# Screening crystals that contain aluminium for a target band gap

Which of 11 crystals that contain aluminium reaches a band gap of 1.214 eV, within 0.100 eV? revPBE calculations in GPAW test one candidate at a time. The structures were relaxed beforehand with r2SCAN, a different method.

Below, the mean atomic mass of each candidate, known in advance.

| candidate | mean atomic mass (u) |
|---|---|
| Al8In2Sb2As3P5 (Cm) | 53 |
| AlIn2As3 (Imm2) | 80 |
| AlCuO2 (R-3m) | 31 |
| ScAlCu2O4 (C2/m) | 33 |
| LaNb2AlO8 (Cm) | 40 |
| LaTa2AlO8 (Cm) | 55 |
| Al3As2P (I-4m2) | 44 |
| Al5SbAs3P (Cm) | 51 |
| Al4InSb5 (Cm) | 83 |
| Al8In2As5P5 (Cm) | 49 |
| Nb3Al2Mo3 (Pmm2) | 78 |

For crystals that contain aluminium, earlier results suggest that the band gap is mostly smaller where the mean atomic mass is higher, so the choice follows the mean atomic mass.

1. First up is Al8In2Sb2As3P5, at 0.541 eV.
2. The result is too low. Next comes LaNb2AlO8, whose mean atomic mass is lower (40 u). It gives 3.002 eV.
3. From the last two results, a straight line points to a mean atomic mass near 49 u. Al8In2As5P5 is nearest among those left, with 49 u, and gives 1.215 eV.

This crystal is the one the search was looking for.